The target is a lattice parameter c of 22.104 Å for SrMnBi2 (I4/mmm), with a tolerance of 0.100 Å. We vary the pressure and compute each setting with PBEsol in CP2K. Runs are possible only at 0, 1.5, 3 and 6 GPa, and the search therefore stays within this set.

The first run, at 0 GPa, gives 22.720 Å. The current value is too high. Since pressure usually shortens the lattice parameters, the search moves to 1.5 GPa, which gives 22.105 Å. This is close enough to the target of 22.104 Å, and the protocol ends after two runs.